Target: a formation energy of −2.6270 eV/atom, within 0.1000 eV/atom. Candidates: 12 crystals that contain germanium. Method: PBE in Quantum ESPRESSO, one crystal per run.

The table below lists the mean nearest-neighbour distance of each candidate, taken from earlier calculations.

<table>
<tr><th>candidate</th><th>structure</th><th>mean nearest-neighbour distance (Å)</th></tr>
<tr><td>Ge5SnPb4</td><td>I-4m2</td><td>2.767</td></tr>
<tr><td>GeO2</td><td>rutile</td><td>1.900</td></tr>
<tr><td>HfGeO4</td><td>Cmmm</td><td>1.959</td></tr>
<tr><td>CoNiSiGe</td><td>Pmn2_1</td><td>2.306</td></tr>
<tr><td>GePbC2</td><td>P6_3mc</td><td>2.066</td></tr>
<tr><td>GeSnTe2</td><td>P4/mmm</td><td>3.110</td></tr>
<tr><td>Co3PdSi3Ge</td><td>Pm</td><td>2.312</td></tr>
<tr><td>Ru2Ge3</td><td>I4/mmm</td><td>2.616</td></tr>
<tr><td>Si2GeC</td><td>Pmn2_1</td><td>2.025</td></tr>
<tr><td>NiGe</td><td>NiAs type</td><td>2.442</td></tr>
<tr><td>Cd2CuGeO4</td><td>Cm</td><td>2.001</td></tr>
<tr><td>HfTiSiGeO8</td><td>I-4m2</td><td>1.759</td></tr>
</table>

In earlier results for crystals that contain germanium, candidates with a larger mean nearest-neighbour distance mostly showed a higher formation energy. That trend guides the selection here. First up is GeO2, with a calculated formation energy of −1.5906 eV/atom. Too high. We move to a crystal with a smaller mean nearest-neighbour distance, namely HfTiSiGeO8 (1.759 Å), which gives −2.6679 eV/atom. That meets the requirement, and this crystal is the one the search was after. The search took two runs.